**Finding the share of Mg replaced by Sc that gives MgB2 (P6/mmm) a chosen Young's modulus**

Which share of Mg replaced by Sc gives MgB2 (P6/mmm) a Young's modulus of 410.7 GPa, within 8.0 GPa? This is found by calculation, with PBEsol in VASP. The choice is restricted to 0, 25, 50, 75 and 100 %.

The first run, at 100 %, gives 455.4 GPa.

The first run used the setting at one end of the range, and its value was too high. Only settings on one side remain, so 75 % is next. It gives 413.0 GPa.

That meets the target of 410.7 GPa within the tolerance, so no further runs are needed.